# Finding the biaxial strain in the (111) plane that gives AlRu (CsCl type) the right density

At what biaxial strain in the (111) plane does AlRu (CsCl type) arrive at a density of 8.157 g/cm³, give or take 0.010 g/cm³? The search below answers this with PBEsol calculations in the unnamed code. Runs are available at -2.25, -1.5, -0.75 and 0 % and at no other settings.

A first calculation at 0 % yields 8.070 g/cm³.
So far the result is too low. Physics offers a guide here: stretching a crystal usually lowers its density. Following that hint, the next run uses -0.75 % and yields 8.152 g/cm³.
With that, the target of 8.157 g/cm³ is met within the tolerance, and two runs turned out to be enough.